The question addressed here is what biaxial strain in the (010) plane gives MgZnO2 (Cm) a density of 4.23 g/cm³, to within 0.01 g/cm³. Each step is a calculation with PBEsol, carried out in Quantum ESPRESSO. The available settings are limited to -1, 0, +1 and +2 %.

The first run, at 0 %, gives 4.27 g/cm³. The value so far is too high. Since stretching a crystal usually lowers its density, the next run used +1 %, which gave 4.23 g/cm³. This is within the tolerance of the target, so the search ends here.